Calculations with PBE in VASP were used to find the thickness of a film with (001) faces at which TiO2 (I4_1/amd) has an electron affinity of 4.72 eV, within 0.01 eV. All structures used here had first been relaxed with PBEsol. Calculations are restricted to the settings 4.8, 7.2, 9.6 and 12 Å, and no others can be run.

A first run was made at 7.2 Å and gave 4.64 eV.

Too low a value was obtained, and one run does not show which way to go. A second run at 9.6 Å gave 4.72 eV. This lies within the tolerance, and the search was stopped after two runs.